Finding the biaxial strain in the (0001) plane that gives ZrV2Se5S (P3m1) a chosen mean nearest-neighbour distance

For ZrV2Se5S (P3m1), we look for the biaxial strain in the (0001) plane at which the mean nearest-neighbour distance equals 2.518 Å within 0.001 Å. Each run uses PBE+D3(BJ) in GPAW. The calculations cover only the settings -3.6, -2.4, -1.2 and 0 %.

At 0 %, the starting point, the calculation yields 2.525 Å.

So far the value is too high. Given that stretching a crystal usually moves its atoms apart, the search turns to -2.4 %, where the calculation yields 2.511 Å.

A straight line through the last two runs reaches the target at about -1.2 %. The nearest available setting is -1.2 %, and it gives 2.518 Å.

This lies within the tolerance, and the search ends after three runs.